Among crystals that contain phosphorus: a crystal with a specified density

The aim is to find, among 11 crystals that contain phosphorus, one with a density of 2.314 g/cm³, to within 0.080 g/cm³. The density is calculated with PBE+D3 in CP2K 2026.2, one candidate at a time.

Known values of mean atomic mass for all candidates are as follows.

| candidate | structure | mean atomic mass (u) |
|---|---|---|
| Cd3P2 | Pn-3m | 79.84 |
| Al4SbAs2P | P-42m | 51.31 |
| AlGa2As2P | I-4m2 | 57.87 |
| AlGaIn2AsP3 | Pmm2 | 61.77 |
| In6AsP5 | P3m1 | 76.56 |
| GaInAsP | P3m1 | 72.61 |
| MgSiP2 | I-42d | 28.58 |
| Al2GaAs2P | I-4m2 | 50.75 |
| In6As4PN | Pmm2 | 86.13 |
| Al4As3P | Cm | 45.46 |
| AlGa3As3P | Pm | 61.49 |

In crystals that contain phosphorus, as earlier results show, a higher density mostly accompanies a higher mean atomic mass. The search uses this as a guide.

A first calculation, for Al4SbAs2P, gives 3.542 g/cm³. Above target. Next is Al4As3P, whose mean atomic mass is lower, at 45.46 u. It returns 3.366 g/cm³. That is too high. The next candidate has a lower mean atomic mass: MgSiP2 (28.58 u), which gives 2.280 g/cm³. The search ends with MgSiP2: 2.280 g/cm³, within tolerance, after three runs.